At what strain along [010] under uniaxial stress does the density of states near the Fermi level of TiW (Cmmm) come to 1.35 states/eV per atom, within 0.01 states/eV per atom? This is settled by calculations with GPAW using PBEsol. Calculations are available only at -3, -1.5, 0, +1.5 and +3 %, so the answer has to be drawn from these settings.

The first run, at +1.5 %, gives 1.32 states/eV per atom. The first value undershoots, and to learn which way to proceed a run at +3 % is added, which gives 1.29 states/eV per atom. A straight line through the last two runs reaches the target at about 0.0 %, and the nearest available setting, 0 %, gives 1.35 states/eV per atom. The result is therefore close enough to the target, and the search concluded after three runs.